WMo2C3 (P-6m2): vary thickness of a film with (11-20) faces until the surface energy is 3.396 J/m² (tolerance 0.009 J/m²). Calculated with MACE-MPA-0 using MACE. Runs are available only at 4.3, 5.8, 7.2 and 8.6 Å.

Initial setting 4.3 Å, result 3.370 J/m². Result of the first run is below the target. That run already sat at the limit of the range, so the search can only move one way. 5.8 Å gives 3.392 J/m². The result is close enough to 3.396 J/m². Search ends.